The goal is a mean nearest-neighbour distance of 1.8750 Å, within 0.0006 Å, for SiC (zinc blende), and the setting we vary is the shear strain between [110] and [001]. All runs use PBEsol in the unnamed code. The settings open to us are 0, +0.75, +1.5 and +2.25 %, and no runs are possible in between.

A first run at +0.75 % comes out at 1.8826 Å.

That is above the target. To see which way the value moves, we also ran at 0 % and obtained 1.8866 Å.

A straight line through the last two runs reaches the target at about +2.18 %. The nearest available setting is +2.25 %, and it gives 1.8750 Å.

The result is within the tolerance, which completes the search after three runs.